Calculations with WC, carried out in SIESTA 5.4.2, are used to find the biaxial strain in the (0001) plane that brings the volume per atom of CaPbF4 (R-3m) to 15.37 Å³, within 0.03 Å³. The data cover the settings -2, -1, 0, +1 and +2 % and no others.

The first run, at 0 %, gives 15.08 Å³. So far the result is too low, and stretching a crystal usually gives it more volume. The search therefore moves to +1 %, which gives 15.22 Å³. On a straight line through the previous two results the target falls at about +2.1 %. Running at +2 %, the nearest setting, gives 15.36 Å³. With that, the result lies within the tolerance, and the search stops after three runs.